Finding the biaxial strain in the (0001) plane at which HfSe2 (CdI2 type) has the desired strain normal to the plane

This search concerns HfSe2 (CdI2 type): which biaxial strain in the (0001) plane brings its strain normal to the plane to 0.24 %, within 0.06 %? Each run is a calculation with LDA in SIESTA 5.4.2. Runs can be carried out at the following settings only: -1.5, -0.75, +0.75 and +1.5 %.

The search begins at +0.75 %, with a result of -0.26 %.

The value obtained is too low. Physically, a crystal that is stretched in a plane usually gets thinner across it. The search accordingly proceeds to -0.75 %, with a result of 0.27 %.

This value meets the tolerance, and no further runs are needed.